## A target density among crystals that contain lithium

Among 9 crystals that contain lithium, one with a density of 3.23 g/cm³ is sought, within 0.04 g/cm³. The candidates are calculated one by one with r2SCAN+rVV10 in VASP. Each candidate has a known mean atomic mass. These values are listed here.

```
candidate            mean atomic mass (u)
LiF (rock salt)                     12.97
LiH3O2 (P-3m1)                       6.99
LiH (rock salt)                      3.97
LiF (CsCl type)                     12.97
LiHF2 (R-3m)                        11.49
LiF (zinc blende)                   12.97
Li2O (antifluorite)                  9.96
LiCl (rock salt)                    21.20
Li2TlH3 (R-3m)                      36.88
```

Candidates are chosen with one trend in mind. In earlier results for crystals that contain lithium, those with a higher mean atomic mass mostly show a higher density.

First, LiF (zinc blende) is calculated. It gives 2.23 g/cm³. This is too low. So a crystal with a higher mean atomic mass is next: LiCl, with 21.20 u. It gives 2.18 g/cm³. This goes against the rule of thumb. LiCl moved the result away from the target. Factors other than the mean atomic mass play a part. As the value lies below the target, the search continued with Li2TlH3, which has a higher mean atomic mass of 36.88 u and gives 3.24 g/cm³. The value for Li2TlH3, 3.24 g/cm³, is within the tolerance. The search is complete.